The biaxial strain in the (0001) plane is sought at which the density of Hg4Se3S (P3m1) comes to 8.167 g/cm³, within 0.020 g/cm³. The density is calculated with PET-OMAD-S in UPET. Given: calculations can be carried out at -2.4, -1.2, 0, +1.2 and +2.4 % and at no intermediate or further setting.

First run, at 0 %: 7.966 g/cm³. Result so far: too low. Known relation: stretching a crystal usually lowers its density. Next setting accordingly: -2.4 %. Value: 8.180 g/cm³.

This is close enough to the target, and the search ends here after two runs. Interpolation between the runs places exactly 8.167 g/cm³ at about -2.25 %.